Here we search for the thickness of a film with (010) faces that gives Bi2O3 (P2_1/c) an electron affinity of 2.278 eV, with a tolerance of 0.040 eV, by running PBEsol calculations in Quantum ESPRESSO 7.5. Runs are available at 4, 8.1, 12.1 and 16.2 Å and at no other settings.

A first calculation at 8.1 Å yields 2.750 eV. Since the value is too high and one run gives no direction, we probe at 16.2 Å. This gives 3.031 eV. The last step took us further from the target, so we try 4 Å, on the other side. It gives 2.274 eV. This result is close enough to the target, so the search stops after three runs.